Which of 11 crystals of three elements has a volume per atom of 9.13 Å³, within 0.20 Å³? We answer this by calculating the volume per atom with PET-OMat-S in UPET 0.3.1, one candidate after the other.

For every candidate, the mean atomic mass is known beforehand and given below.

| candidate | structure | mean atomic mass (u) |
|---|---|---|
| GaInN2 | P-6m2 | 53 |
| Zr3Hf2N5 | R-3m | 70 |
| AlCoCu | half-Heusler | 50 |
| CdPb3Te4 | P4/mmm | 156 |
| LiRhO2 | Fd-3m | 35 |
| Li7TaO6 | R3 | 23 |
| CoPdGe2 | Pmn2_1 | 78 |
| La4NiO8 | Cmmm | 57 |
| Ta6NbC7 | Immm | 90 |
| TiSiO4 | I-4m2 | 23 |
| AlB2N3 | Cc | 15 |

Among crystals of three elements, a higher mean atomic mass has mostly gone with a larger volume per atom in earlier results, and the search uses this to choose the next candidate.

Our first calculation, for AlCoCu, gives a volume per atom of 14.07 Å³.

Since the value is too high, we pick Li7TaO6, whose mean atomic mass is lower at 23 u. The calculation gives 9.43 Å³.

The target lies below this result, so the search continues with AlB2N3, which has a lower mean atomic mass of 15 u. It yields 9.13 Å³.

Its result is within the tolerance, so the search stops here with this crystal as the answer.